Calculations with PBE in VASP are carried out at several settings of biaxial strain in the (100) plane in order to determine where the volume per atom of LiRh3 (Imm2) reaches 13.58 Å³, within 0.03 Å³. Runs can be carried out at -1.6, -0.8, 0, +0.8 and +1.6 % only.

A first calculation is carried out at +0.8 %. It gives 13.71 Å³. With the value too high, the relation that stretching a crystal usually gives it more volume determines the side on which to continue. The run at -0.8 % returns 13.41 Å³. The straight line through the two latest results crosses the target at about +0.11 %. Accordingly, the next run is made at 0 %, the closest available setting. It gives 13.56 Å³. The deviation from 13.58 Å³ is within the tolerance. The search is therefore complete after three runs.